Among 13 crystals of space group R3m that contain selenium, one is sought whose volume per atom equals 24.92 Å³, to within 0.40 Å³. Candidates are calculated one after another with LDA, using CP2K 2026.2. Each candidate's mean atomic mass has been determined previously and is shown below.

| candidate | mean atomic mass (u) |
|---|---|
| InAs3Se3S3 | 67.27 |
| Cd2SeS | 83.96 |
| BiSb3Te4Se2 | 124.26 |
| AlBiTeSe2 | 104.30 |
| InSb3Se6 | 95.39 |
| Mo2TeSe2S | 84.92 |
| GeBi2Se4 | 115.21 |
| Ga2TeSe2 | 85.00 |
| GaBiTeSe2 | 112.85 |
| Hg2TeSe | 151.94 |
| HgPbSeS | 129.71 |
| Hg5Se2S3 | 125.71 |
| InBiTeSe2 | 121.87 |

For crystals of space group R3m that contain selenium, the mean atomic mass and the volume per atom have been found to rise together in most cases, which informs the selection of the next candidate.

1. The first candidate is Ga2TeSe2, and its volume per atom comes out at 22.65 Å³.
2. This result is too low, so a crystal with a higher mean atomic mass is taken next: AlBiTeSe2, whose mean atomic mass is 104.30 u. It gives 25.79 Å³.
3. The last two results, taken along a straight line, suggest a mean atomic mass near 98.95 u. Among those not yet calculated, InSb3Se6 comes closest at 95.39 u. Its result is 25.19 Å³.

This crystal is therefore the one sought, and the search concludes.